**The share of Ti replaced by Zr at which Ti4Al3Ga (Pmmm) reaches a target density**

The question here is which share of Ti replaced by Zr sets the density of Ti4Al3Ga (Pmmm) to 5.416 g/cm³, within 0.050 g/cm³, and we answer it with PBE calculations in VASP. Calculations are possible at 0, 25, 50, 75 and 100 % and at no intermediate or further settings.

The search begins at 0 %, where the result is 4.417 g/cm³. A first result below the target at the outermost setting leaves only one direction open. The search therefore turns to 25 % and finds 4.734 g/cm³. A linear estimate from the last two runs places the target near 79 %. We run at 75 %, the closest setting available, and obtain 5.306 g/cm³. We move further in the same direction, to 100 %, since the last step falls short. This yields 5.565 g/cm³. Since 75 % and 100 % are adjacent settings whose results lie on either side of 5.416 g/cm³, and neither lies within the tolerance, the search stops here. It reports 75 % as the closest, with 5.306 g/cm³, and estimates from a straight line that the target corresponds to about 86 %.